This section determines the pressure for which the lattice parameter b of ZrHf7C8 (C2/m) is 4.5892 Å within 0.0030 Å. All runs use PET-OMat-S in UPET 0.3.1. Runs are available at 0, 2.5, 5 and 10 GPa and at no intermediate or further settings.

Starting at 2.5 GPa, the calculated value is 4.6366 Å. Because pressure usually shortens the lattice parameters, a value that is too high indicates which side to search. The next setting was 5 GPa, and the result was 4.6204 Å. Drawing a straight line through the last two points puts the target near 9.8 GPa. The run at 10 GPa, the nearest available setting, gives 4.5902 Å. This is sufficiently close to the target of 4.5892 Å, so the search ends after three runs.